The aim of this series of runs is to find the biaxial strain in the (0001) plane at which the strain normal to the plane of Ta4Nb3C7 (R-3m) reaches 2.16 %, within 0.30 %. Each run is a PET-MAD-S 1.6 calculation in UPET 0.3.1. The settings available for runs are -3, -1.5, +1.5 and +3 %, and each run uses exactly one of them.

The first run, at +3 %, gives −2.72 %. The result up to here was too low. Given that a crystal that is stretched in a plane usually gets thinner across it, the appropriate next setting was +1.5 %, and it gave −1.49 %. A straight line through the last two runs reaches the target at about −3.0 %. The nearest available setting is −3 %, and the run there gives 2.93 %. The results at −3 % and +1.5 % bracket the target. The next calculation is therefore done at −1.5 %, in between, and yields 1.55 %. No available setting gives a result within the tolerance of the target. The two neighbouring settings −3 % and −1.5 % bracket 2.16 %, and the closer of them, −1.5 %, gives 1.55 %. A straight line between their results would reach the target at about −2.2 %.